## Screening crystals of space group P-62c for a target formation energy

This search goes through 11 crystals of space group P-62c, calculating the formation energy of each in turn with PBEsol in VASP, until one reaches -2.3261 eV/atom within 0.1000 eV/atom.

Already known for every candidate is its mean atomic mass, given here.

| candidate | mean atomic mass (u) |
|---|---|
| Ca3Ag3As2P | 69.4 |
| Ta2NbC3 | 81.8 |
| Ca3Ag3AsP2 | 64.5 |
| Zr6SiSnB | 78.3 |
| Be3PbO4 | 37.3 |
| Zr6AlCoSb | 83.9 |
| TaV2C3 | 53.1 |
| BaAlGaCl2O3 | 44.1 |
| V2WN3 | 54.6 |
| BaAlAsO3F2 | 40.7 |
| BaBe3O4 | 28.5 |

Guiding the choice is a trend from earlier results for crystals of space group P-62c: those with a higher mean atomic mass mostly have a higher formation energy. For V2WN3, the first candidate, the formation energy is -1.1277 eV/atom. Since the result exceeds the target, BaBe3O4 follows, with a lower mean atomic mass of 28.5 u, and yields -2.7931 eV/atom. Drawing a straight line through the last two points suggests a mean atomic mass of roughly 35.8 u, so Be3PbO4 (37.3 u) is next. It gives -2.3316 eV/atom. The search ends here, after three runs: this crystal meets the target, -2.3261 eV/atom.